Which of 10 films with (10-10) faces that contain selenium has a minimum direct gap of 2.091 eV, within 0.050 eV? We calculate the minimum direct gap for one candidate at a time, using PBEsol in VASP. The mean nearest-neighbour distance of each candidate has been calculated before. These results are collected below.

```
candidate,crystal structure,film,mean nearest-neighbour distance (Å)
HgSe(10-10),wurtzite,11.3 Å,2.610
ScAl5SeC3S2(10-10),–,"10 Å, Sc at the surface",2.036
Cd3Se2S(10-10),P-3m1,6.8 Å,2.532
Mg3Se2S(10-10),P-3m1,13.1 Å,2.537
Zn3Te2Se(10-10),–,"11 Å, Se at the surface",2.501
Sr4Se3S(10-10),R-3m,6.3 Å,2.890
SnPb2Te2Se(10-10),P-3m1,11.5 Å,2.976
Al6SeC3S2(10-10),–,"10 Å, Al at the surface",2.013
Mg6Te5Se(10-10),P-3m1,7.1 Å,2.660
ZnSe(10-10),P6_3mc,3.4 Å,2.364
```

Among films with (10-10) faces that contain selenium, a larger mean nearest-neighbour distance has mostly gone with a smaller minimum direct gap in earlier results. This helps us decide which candidate to try.

The first candidate is Zn3Te2Se(10-10), which gives 1.510 eV. The result falls short of the target. So we look for a smaller mean nearest-neighbour distance and take ZnSe(10-10), with 2.364 Å. Its result is 2.121 eV. That is close enough to 2.091 eV, and the search ends with this crystal.